TaVN2 (P-6m2): setting the volume per atom through the choice of pressure

The question is at which pressure the volume per atom of TaVN2 (P-6m2) reaches 9.566 Å³, within 0.020 Å³. I approached it with PET-MAD-S 1.6 calculations in UPET. It should be said that the calculations are restricted to 0, 3, 6 and 12 GPa.

At 0 GPa, the calculation gives 9.758 Å³. At this point the result is too high. It is known that pressure lowers the volume per atom, so the search moves to 6 GPa. This gives 9.554 Å³. That is close enough to the target of 9.566 Å³, and the search concludes after two runs.